Target band gap of GeS (R3m): scan over biaxial strain in the (0001) plane

The aim was to find the biaxial strain in the (0001) plane at which the band gap of GeS (R3m) reached 0.440 eV, within 0.010 eV. This was answered with MS2 calculations in GPAW. These calculations used structures relaxed previously with rev-vdW-DF2. Only the settings -3, -2, -1 and 0 % were available for the runs.

At 0 %, the first run gave 0.470 eV. With the first run already at the end of the available settings and its result too high, only one side was left to search. The run at -2 % followed and gave 0.220 eV. The results at -2 % and 0 % bracketed the target. A run at -1 %, between them, gave 0.443 eV. This was within the tolerance, and the search ended after three runs. The runs, interpolated, placed an exact 0.440 eV near -1.01 %.

A record of all runs, in the order in which they were performed, is given below.

| strain (%) | band gap (eV) |
|---|---|
| 0 | 0.470 |
| -2 | 0.220 |
| -1 | 0.443 |